The share of Pd replaced by Au at which the density of Pd (fcc) equals 18.6 g/cm³ within 0.3 g/cm³ is sought. Calculations are carried out with EAM in LAMMPS. Only the settings 0, 25, 50, 75 and 100 % are available for runs.

Starting at 100 %, the first result is 19.3 g/cm³. The first run was made at the extreme setting of the range, and the value obtained there was too high. Only settings on one side remain, so 75 % is run next. It gives 17.7 g/cm³. The search ends without a match. Between 75 % and 100 %, which are neighbours among the available settings, the target of 18.6 g/cm³ is crossed, yet both results fall outside the tolerance. 100 % comes closest, giving 19.3 g/cm³. Linear interpolation places the target at about 89 %.